Biaxial strain in the (001) plane and the volume per atom of ZnTe (zinc blende)

We search for the biaxial strain in the (001) plane that brings the volume per atom of ZnTe (zinc blende) to 28.101 Å³ within 0.030 Å³, using PBEsol in Quantum ESPRESSO. We can run calculations only at 0, +1, +2 and +3 %.

The search begins at 0 %, which gives 27.880 Å³.
The current result is too low, and stretching a crystal usually gives it more volume. The search therefore tries +2 % next and obtains 28.331 Å³.
From the last two runs, a linear estimate gives about +1.0 %. The closest setting is +1 %, and it gives 28.114 Å³.
That meets the target of 28.101 Å³ within the tolerance, and the search stops.